**The band gap of Ga4As3P (P3m1) as a function of pressure**

We search for the pressure that brings the band gap of Ga4As3P (P3m1) to 1.389 eV within 0.010 eV, using G0W0@PBE in VASP 6.6.1. The crystal structures stem from an earlier PBE relaxation. Runs are available at 0, 1.5, 3, 4.5 and 6 GPa and at no other setting.

The search begins at 0 GPa, which gives 1.168 eV.

Because the first run sits at an extreme setting and falls short of the target, every remaining candidate lies on one side of it. The next run uses 1.5 GPa and yields 1.294 eV.

Drawing a straight line through the last two results places the target near 2.6 GPa. We take 3 GPa, the nearest setting we can use, and obtain 1.339 eV.

A straight line through the two latest points meets the target near 4.7 GPa. At 4.5 GPa, the closest available setting, we obtain 1.387 eV.

The result lies within the tolerance, which ends the search after four runs.